The target is an effective hole mass of 0.532 mₑ, within 0.070 mₑ, among 12 crystals that contain scandium. Each candidate is calculated separately with rev-vdW-DF2 in VASP 6.6.1.

The table lists the band gap of each candidate from earlier calculations.

```
candidate           band gap (eV)
Sc2B3N5 (Fmm2)              0.542
Sc3GeSbSe7 (P3m1)           0.450
ScGe2SbTe5 (P3m1)           0.405
ScNbO4 (P-4m2)              1.736
ScSiTe3 (P-31m)             0.466
LaScO3 (P-6m2)              1.475
ScSnBiTe4 (R3m)             0.493
Sc2BiIO4 (P4/mmm)           2.108
Sc2BiBrO4 (P4/mmm)          2.233
ScAlBN3 (P3m1)              0.925
ScSnSbTe4 (R3m)             0.413
ScB5N6 (Cm)                 3.010
```

For crystals that contain scandium, earlier results link a larger band gap to a larger effective hole mass in most cases, which guides the choice of candidate.

First comes ScAlBN3, which gives 2.803 mₑ. The value is too high, so ScGe2SbTe5 is tried next for its smaller band gap of 0.405 eV. It gives 0.131 mₑ. A straight line through the last two results puts the target at a band gap of about 0.483 eV. Of the crystals left, ScSnBiTe4 comes nearest (0.493 eV), and it gives 0.279 mₑ. That is too low, so a crystal with a larger band gap comes next: Sc2B3N5, with 0.542 eV. It gives 1.328 mₑ. The results so far and the rule that guided the search place the wanted band gap between 0.493 eV and 0.542 eV, but no untried candidate falls in that range. The closest result, after four runs, was that of ScSnBiTe4, at 0.279 mₑ.